The pressure that brings CaMn2AsP (P3m1) to the wanted lattice parameter a

I search for the pressure that gives CaMn2AsP (P3m1) a lattice parameter a of 4.030 Å, within 0.008 Å. The runs use PBE in SIESTA 5.4.2. Keep in mind that the setup allows 0, 2, 4 and 8 GPa and nothing else.

I start at 0 GPa and get 4.076 Å. At this point the result is too high, and pressure usually shortens the lattice parameters. That points to 4 GPa, and the run there gives 3.991 Å. A straight line through the last two runs reaches the target at about 2.2 GPa. The nearest setting available is 2 GPa, and it gives 4.032 Å. That result is close enough to 4.030 Å, and the search ends after three runs.

Here are all of those runs in one table, in the order I made them.

```
pressure (GPa)  a (Å)
0               4.076
4               3.991
2               4.032
```